The band gap of films that contain aluminium: looking for a target value

The question in this section is which of 9 films that contain aluminium has a band gap of 1.739 eV, to within 0.070 eV. The band gap was calculated one candidate at a time with r2SCAN in VASP 6.6.1.

The following table shows the mean nearest-neighbour distance of each candidate, which was obtained in earlier calculations.

| candidate | crystal structure | film | mean nearest-neighbour distance (Å) |
|---|---|---|---|
| Al4Cu(110) | I4/mmm | 4.0 Å | 2.638 |
| AlGa2Sb3(11-20) | P3m1 | 4.4 Å | 2.610 |
| Sc3Al(0001) | P6_3/mmc | 9.9 Å | 3.020 |
| AlWMo(100) | I4mm | 6.5 Å | 2.546 |
| Al3Fe2(001) | I4/mmm | 14.2 Å | 2.412 |
| Al2GaSb2As(100) | Imm2 | 10.7 Å | 2.516 |
| ScAlN2(010) | Cm | 10.1 Å | 1.901 |
| Al2InP3(100) | Imm2 | 5.9 Å | 2.365 |
| MgAl2C2(10-11) | P-3m1 | 7.9 Å | 2.071 |

In earlier results for films that contain aluminium, the mean nearest-neighbour distance and the band gap mostly move in opposite directions, with a larger mean nearest-neighbour distance going with a smaller band gap, and this guided the choice.

The search started with Al4Cu(110), giving a band gap of 0.000 eV.

The result falls short of the target, so MgAl2C2(10-11) was chosen for its smaller mean nearest-neighbour distance (2.071 Å). It gives 1.735 eV.

This is within the tolerance, so this crystal is the one that was being looked for.